Calculations with PET-OMat-S in UPET were used to find the biaxial strain in the (0001) plane at which Li2HfMoO6 (R3) attains a density of 5.36 g/cm³, within 0.02 g/cm³. The settings available for the runs are limited to -1.6, -0.8, 0, +0.8 and +1.6 %.

Initially, a value of 5.52 g/cm³ was obtained at 0 %. The result up to this point was too high. This, together with the fact that stretching a crystal usually lowers its density, led to +0.8 % being calculated next, and 5.44 g/cm³ was obtained. By a linear estimate, the target is reached at about +1.60 %. The run at the nearest setting, +1.6 %, yielded 5.36 g/cm³. The value agrees with the target of 5.36 g/cm³ within the tolerance, and the search was therefore stopped after three runs.